# Screening crystals that contain magnesium for a target minimum direct gap

The task is to find, among 12 crystals that contain magnesium, one whose minimum direct gap is 2.837 eV within 0.100 eV. Calculations use PBE in VASP, one crystal at a time.

The mean atomic mass of each candidate is already known:

```
candidate,structure,mean atomic mass (u)
MgSbF5,P2_1/c,34
SrMg2Sn2S5,I4/mmm,53
Mg3SnPb2Se6,C2/m,90
MgZn2Cd2Te5,R3m,102
KMgSb,P4/nmm,62
Na2MgSnSe4,C2/m,63
MgCd3HgTe5,Imm2,120
MgZn4Se2S3,R3m,54
CaMg2Sb2,P-3m1,66
Mg3CdO4,Pm-3m,31
Mg3CdO4,P-4m2,31
MgSn4O5,R3m,58
```

The choice is guided by earlier results for crystals that contain magnesium: where the mean atomic mass is higher, the minimum direct gap is mostly smaller. First: CaMg2Sb2, with a minimum direct gap of 1.380 eV. Below the target. A lower mean atomic mass is tried with Mg3CdO4 (Pm-3m) (31 u), which gives 2.855 eV. This is the crystal that was sought, and the search ends.